Finding the pressure that gives ZnSnO2 (P4mm) the wanted mean nearest-neighbour distance

For ZnSnO2 (P4mm), we search for the pressure that gives a mean nearest-neighbour distance of 2.058 Å, with a tolerance of 0.001 Å. The calculations use PBE+D3(BJ) in GPAW 26.7.0. Runs can only be done at the following settings: 0, 2, 4 and 6 GPa.

At 0 GPa, our first calculation gives 2.069 Å.

The result so far is too high. Since pressure usually brings the atoms closer together, the next run uses 2 GPa, which gives 2.063 Å.

Drawing a straight line through the last two results, the target lies near 3.7 GPa. The nearest available setting, 4 GPa, gives 2.058 Å.

This is within the tolerance of the target, so the search stops here.

The following table gives each run mentioned so far, in the order in which it was made.

```
pressure (GPa),mean nearest-neighbour distance (Å)
0,2.069
2,2.063
4,2.058
```